Memo: Debye temperature requirement and candidate selection among crystals of two elements

To find which of 17 crystals of two elements reaches a Debye temperature of 360.7 K (within 20.0 K), candidates were run one by one with rev-vdW-DF2 in CP2K 2026.2. The table below lists the mean nearest-neighbour distance of each candidate, taken from earlier calculations.

| candidate | structure | mean nearest-neighbour distance (Å) |
|---|---|---|
| TiB2 | P6/mmm | 1.96 |
| ScCu | CsCl type | 2.80 |
| NaH | rock salt | 2.41 |
| HfSe2 | Pa-3 | 2.70 |
| PdPb | NiAs type | 2.85 |
| GaRu | CsCl type | 2.62 |
| CsF | rock salt | 3.02 |
| AlRu | CsCl type | 2.60 |
| LuAl3 | Cu3Au type | 2.95 |
| NbN | WC type | 2.24 |
| CaO | rock salt | 2.41 |
| ScPt | CsCl type | 2.84 |
| SiO2 | P6_222 | 1.62 |
| RuSb2 | Pnnm | 2.67 |
| NaF | rock salt | 2.32 |
| OsSi | CsCl type | 2.56 |
| TaC | rock salt | 2.22 |

For crystals of two elements, earlier results link a larger mean nearest-neighbour distance to a lower Debye temperature in most cases. The choice of candidates follows that trend. A first calculation for PdPb returns 167.7 K. Too low. Moving to a smaller mean nearest-neighbour distance, the next candidate is OsSi (2.56 Å), which gives 430.5 K. From the last two results, a linear estimate calls for a mean nearest-neighbour distance of roughly 2.64 Å. Next is GaRu, with 2.62 Å, returning 412.5 K. Next, HfSe2, picked for its larger mean nearest-neighbour distance of 2.70 Å because the last value was too high. It returns 241.8 K. With the result too low, the search moves to RuSb2, whose mean nearest-neighbour distance is 2.67 Å, a smaller value. It yields 347.3 K. That matches the target of 360.7 K, and the search ends after five runs.